Determination of the share of Sr replaced by Ba required for a target mean nearest-neighbour distance in SrO (rock salt)

Calculations at the PBEsol level with VASP 6.6.1 were used to find the share of Sr replaced by Ba for which the mean nearest-neighbour distance of SrO (rock salt) equals 2.66 Å to within 0.01 Å. The available settings are restricted to 0, 25, 50, 75 and 100 %.

A value of 2.74 Å resulted from the initial run at 100 %. The first run sat at the edge of the available settings and exceeded the target. The search therefore moved inward to 75 %, where the result was 2.71 Å. A linear estimate from the previous two runs suggests 33 %. Accordingly, 25 % was chosen as the nearest available setting, yielding 2.62 Å. From a straight line through the two most recent points, the target is expected at about 47 %. The run at 50 %, the nearest available setting, yielded 2.66 Å. This result agrees with the target within the tolerance, so that no further runs were required.

The runs described above are summarized below in chronological order.

| share replaced (%) | mean nearest-neighbour distance (Å) |
|---|---|
| 100 | 2.74 |
| 75 | 2.71 |
| 25 | 2.62 |
| 50 | 2.66 |